To find which of 12 crystals that contain silver has a band gap of 2.487 eV within 0.090 eV, I calculated the band gap for one candidate at a time with SCAN in GPAW 26.7.0. Before these calculations, the structures had been relaxed with a different method, r2SCAN.

The mean atomic mass of each candidate, known in advance, is listed here.

| candidate | structure | mean atomic mass (u) |
|---|---|---|
| Al2Ag2SeS3 | C2 | 56 |
| CdCuAgSnSe4 | I-4 | 90 |
| AgAu2Sn | P4/mmm | 155 |
| NaNb2AgO6 | R3 | 41 |
| Ag3PbP7 | P2_1/m | 68 |
| AlGaAg2Te4 | I-4 | 103 |
| AgPd2Sn | P4/mmm | 110 |
| AlAgSeS | Cc | 61 |
| ScAgS2 | P3m1 | 54 |
| Cu2Ag | cubic Laves | 78 |
| AgAuPd2Sn | P3m1 | 127 |
| ScAg2BiS4 | P2/m | 75 |

A rule of thumb from earlier work on crystals that contain silver: where the mean atomic mass is higher, the band gap is mostly smaller. This guides the choice here.

Starting with Al2Ag2SeS3, the result is 2.224 eV. The result is below the target, so I moved to a crystal with a lower mean atomic mass, namely NaNb2AgO6 (41 u). That gives 2.499 eV. So this crystal is the one, found after two runs.